### Crystals that contain zirconium: screening for a target maximum zone-centre phonon frequency without LO shift

Among 11 crystals that contain zirconium, we look for a maximum zone-centre phonon frequency without LO shift of 331 cm⁻¹ within 6 cm⁻¹, running rVV10 calculations in the unnamed plane-wave code for one candidate at a time.

For each candidate, the bulk modulus is already known from earlier calculations:

```
candidate	structure	bulk modulus (GPa)
ZrTiP2Cl2	Pm	32.9
Zr2Te3Se	P3m1	33.4
ZrTe2	CdI2 type	30.2
ZrPt3S8	P-3m1	44.7
ZrSn3S8	P-3m1	37.1
ZrSnS4	P2/m	36.7
ZrN	rock salt	241.7
ZrCu2Cl6	R-3	21.0
Zr2Te3Se	P-3m1	29.4
Zr3Te5Se	R3	29.1
ZrPdS4	P2/m	40.1
```

Earlier results for crystals that contain zirconium show that those with a higher bulk modulus mostly have a higher maximum zone-centre phonon frequency without LO shift, and this guides the choice.

First we calculate ZrSnS4 and obtain 310 cm⁻¹. Too low. We therefore turn to ZrPt3S8, whose bulk modulus is higher at 44.7 GPa, and obtain 328 cm⁻¹. This crystal meets the criterion, and the search closes.